For SiC (zinc blende), the mean nearest-neighbour distance depends on the pressure. Runs with PBEsol+D3(BJ) in Quantum ESPRESSO 7.5 are used to find where it equals 1.865 Å, within 0.001 Å. Runs are possible at 0, 2, 4 and 6 GPa and at no other setting.

At 0 GPa, the calculation yields 1.876 Å. The current value is too high. Since pressure usually brings the atoms closer together, the setting should move accordingly. The next run uses 4 GPa. Its value is 1.865 Å. With this result the target is met within the tolerance. In total the search took two runs.